The biaxial strain in the (0001) plane at which Al2InN3 (P-3m1) attains a given volume per atom

The question is at which biaxial strain in the (0001) plane the volume per atom of Al2InN3 (P-3m1) reaches 9.79 Å³, within 0.03 Å³. Calculations with PBE in VASP answer it. No settings other than -2, -1, 0, +1 and +2 % were accessible to the calculations.

At 0 %, the first run yields 9.94 Å³. The value so far is too high. Since stretching a crystal usually gives it more volume, the next setting is −2 %, which gives 9.61 Å³. By a linear estimate from the last two runs, the target lies at about −0.9 %. The nearest setting, −1 %, yields 9.78 Å³. With this value inside the tolerance, no further runs are needed.

The table below summarizes every run, arranged in the sequence in which it was performed.

<table>
<tr><th>strain (%)</th><th>volume per atom (Å³)</th></tr>
<tr><td>0</td><td>9.94</td></tr>
<tr><td>−2</td><td>9.61</td></tr>
<tr><td>−1</td><td>9.78</td></tr>
</table>